## Finding the biaxial strain in the (010) plane that sets the density of FeCoB2 (Pmn2_1)

We wish to know the biaxial strain in the (010) plane at which the density of FeCoB2 (Pmn2_1) comes to 7.25 g/cm³, give or take 0.01 g/cm³. Calculations with PBE, carried out in VASP, will settle the question. The calculations can be carried out only at the following settings: -1.5, -1, -0.5 and 0 %.

Starting at 0 %, the result is 7.20 g/cm³. It is known that stretching a crystal usually lowers its density. With the present result too low, that points us towards -1 %, and the calculation there gives 7.25 g/cm³. This meets the target of 7.25 g/cm³ within the tolerance, and the search ends after two runs.